We're looking among 16 crystals of space group Pnma for one with a density of 2.705 g/cm³, give or take 0.300 g/cm³. Each candidate is calculated with CHGNet 0.3.0 in the chgnet package, one after the other.

Here's the mean atomic mass of each candidate, known before we start.

| candidate | mean atomic mass (u) |
|---|---|
| SiGe | 50.4 |
| FeCoP | 48.6 |
| LiNb2O5 | 34.1 |
| CoB | 34.9 |
| PbF2 | 81.7 |
| LaGaO3 | 51.3 |
| NaZnF3 | 29.1 |
| HfCoP | 89.5 |
| CeSi | 84.1 |
| HfPdSi | 104.3 |
| TiO2 | 26.6 |
| ScGaO3 | 32.5 |
| Y3Ru | 91.9 |
| NbMnP | 59.6 |
| GeTe | 100.1 |
| CaRuO3 | 37.8 |

For crystals of space group Pnma, the mean atomic mass and the density have mostly risen together in earlier results: a higher mean atomic mass, a higher density. That tells us where to look next.

1. For the first run we take CaRuO3 and get 5.356 g/cm³.
2. Since that's too high, we look for a lower mean atomic mass. For NaZnF3 the mean atomic mass is 29.1 u, and the result is 3.942 g/cm³.
3. We're over the target, so the next candidate should have a lower mean atomic mass. TiO2 has 26.6 u, and it comes out at 2.652 g/cm³.

This result falls within the tolerance, which makes this crystal the one being looked for.